### The band gap of SiO2 (rutile) as a function of thickness of a film with (100) faces: locating a target value

Using WC in GPAW, we search for the thickness of a film with (100) faces at which the band gap of SiO2 (rutile) equals 4.732 eV, give or take 0.005 eV. Note for reference: the atomic positions and cells were relaxed with PBEsol before these calculations were run. Since calculations could be done at 4.2, 6.3, 8.4 and 10.5 Å only, the question must be answered among these values.

Starting at 10.5 Å, we find 4.625 eV.

Too low at the outermost setting: the remaining candidates all lie on one side. Moving to 8.4 Å, we obtain 4.636 eV.

Still short of the target, we push on to 4.2 Å, where the result is 4.733 eV.

Since this is within the tolerance of the target value, the search is complete after three runs.

All of the calculations mentioned so far appear below, listed in the order in which they were run.

<table>
<tr><th>thickness (Å)</th><th>band gap (eV)</th></tr>
<tr><td>10.5</td><td>4.625</td></tr>
<tr><td>8.4</td><td>4.636</td></tr>
<tr><td>4.2</td><td>4.733</td></tr>
</table>